### Tuning the mean nearest-neighbour distance of GaAlAs2 (R3m) by biaxial strain in the (0001) plane

For GaAlAs2 (R3m), the biaxial strain in the (0001) plane is adjusted until the calculated mean nearest-neighbour distance lies within 0.0003 Å of 2.4957 Å. All runs use PBE in GPAW 26.7.0. The set of permitted settings is restricted to 0, +1.2, +2.4 and +3.6 %.

The first run, at 0 %, gives 2.4872 Å.

It is known that stretching a crystal usually moves its atoms apart. With the present value too low, the next run uses +2.4 % and gives 2.4948 Å.

The last step moved in the right direction but not far enough, so the next run is at +3.6 %, further on. It gives 2.4955 Å.

With this result the target of 2.4957 Å is reached within the tolerance, and the search stops.